### Mean nearest-neighbour distance of CaLiAlF6 (P-31c) as a function of biaxial strain in the (0001) plane

At what biaxial strain in the (0001) plane does the mean nearest-neighbour distance of CaLiAlF6 (P-31c) come to 1.899 Å, within 0.001 Å? Calculations with PET-OMAD-S in UPET 0.3.1 answer this. The computed data cover only the settings -1, 0, +1 and +2 %.

Initially, at +1 %, the value is 1.894 Å.
With the current value too low, the search moves to +2 %, because stretching a crystal usually moves its atoms apart. This setting gives 1.899 Å.
The result matches the target of 1.899 Å within the tolerance, so the search ends after two runs.